The pressure that brings the band gap of KClO4 (F-43m) to 7.161 eV ± 0.020 eV is sought, using HSE06@PBE in GPAW. The calculations used structures previously relaxed with PBE. Permitted settings for the runs are 0, 1.5, 3 and 4.5 GPa. Intermediate values are not available.

Starting at 0 GPa gives 7.000 eV. The opening run at the end of the available range fell short of the target. With one side excluded, 3 GPa is tried next. It gives 7.285 eV.

A straight-line estimate gives about 1.7 GPa. The nearest setting, 1.5 GPa, yields 7.173 eV. With this result inside the tolerance, the search ends. It took three runs.